Target: a minimum direct gap of 2.44 eV ± 0.01 eV for Sc2GaN3 (P-3m1), by adjusting the biaxial strain in the (0001) plane. Calculations: r2SCAN, the unnamed code. Settings available for runs: -1.2, 0, +1.2 and +2.4 %. Intermediate values are not covered.

We start at 0 % and obtain 2.38 eV.
Too low, but one run alone gives no direction. A second run at -1.2 % gives 2.28 eV.
A linear estimate from the last two points puts the target near +0.7 %. We run at +1.2 %, the closest setting, and get 2.43 eV.
With this result inside the tolerance, the search is complete.

For reference, the runs described above are listed here in order of execution.

| strain (%) | minimum direct gap (eV) |
|---|---|
| 0 | 2.38 |
| -1.2 | 2.28 |
| 1.2 | 2.43 |